# How to set the strain along [001] under uniaxial stress so that HfTiO4 (I4_1md) reaches a chosen minimum direct gap

To find the strain along [001] under uniaxial stress that brings the minimum direct gap of HfTiO4 (I4_1md) to 3.608 eV (within 0.005 eV), I ran a series of LMBJ calculations with VASP. Before these calculations, the structures had been relaxed with a different method, HSE06. The settings available are 0, +1.2, +2.4 and +3.6 %. No other values can be run.

Starting at 0 %, the run gives 3.690 eV. Too high on the first try, and that try was already at one end of the range. So the remaining candidates all lie on one side, and the next run uses +1.2 %, giving 3.646 eV. A straight line through the last two runs reaches the target at about +2.2 %. The nearest available setting is +2.4 %, which gives 3.607 eV. That is within the tolerance, so the search stops here.